Calculations with PET-MAD-S 1.6 in UPET are used, one candidate at a time, to find which of 13 crystals that contain caesium has a longitudinal speed of sound of 3.29 km/s to within 0.06 km/s.

Listed below is the mean atomic mass of each candidate, which is already known.

```
candidate            structure  mean atomic mass (u)
Cs2CdPbF6                 R-3m                 69.94
CsMgF3        cubic perovskite                 42.84
CsLaZnTe3                 Cmcm                120.00
CsNaF2                  P4/mmm                 48.47
CsKF2                   P4/mmm                 52.50
CsRbF2                  P4/mmm                 64.09
Cs4LiAgBi2                C2/m                133.05
Cs2PtClF5                 I4mm                 65.70
CsPbIF2                   Pmmm                101.00
CsRbNa2Be2F8                P3                 31.03
CsSrCl3                   Cmcm                 65.38
CsSr2AsI2                P-6m2                106.15
CsRb3F4                  Pm-3m                 58.16
```

The choice of the next candidate draws on earlier results for crystals that contain caesium: there, a higher mean atomic mass mostly accompanies a lower longitudinal speed of sound. For CsRbNa2Be2F8, the first candidate, the longitudinal speed of sound comes out as 3.74 km/s. To bring the value down, the next candidate is CsNaF2, whose mean atomic mass is higher at 48.47 u. The result is 3.70 km/s. Too high a result points to a higher mean atomic mass, and CsRbF2, at 64.09 u, is calculated next, yielding 3.17 km/s. From a straight line through the last two points, a mean atomic mass of about 60.55 u should meet the target. The nearest candidate left is CsRb3F4, at 58.16 u, giving 3.32 km/s. This crystal is therefore the one that was sought.